To find the biaxial strain in the (001) plane that gives GeO2 (rutile) a strain normal to the plane of -0.51 % within 0.10 %, I ran a series of PBE calculations with VASP. Only a fixed set of settings could be run, namely -1.6, -0.8, +0.8 and +1.6 %.

The first run, at -1.6 %, gave 1.04 %.
The last result was too high, and because a crystal that is stretched in a plane usually gets thinner across it, the following run used -0.8 %. It returned 0.50 %.
A straight line through the last two runs reaches the target at about +0.70 %. The nearest available setting is +0.8 %, and it gave -0.47 %.
With this value inside the tolerance, I ended the search, having made three runs.